Target: a mean nearest-neighbour distance of 2.592 Å for TlPd5As (P4/mmm), within 0.001 Å. The setting varied is strain along [100] under uniaxial stress, and each run uses r2SCAN in VASP 6.6.1. Only the following settings can be calculated: -2, -1, 0, +1 and +2 %.

The search starts at +2 %, which gives 2.604 Å. Because stretching a crystal usually moves its atoms apart, a value that is too high points towards 0 %. That setting yields 2.600 Å. That moved towards the target but fell short. Going further, to -2 %, gives 2.592 Å. That meets the target of 2.592 Å within the tolerance, and the search stops after three runs.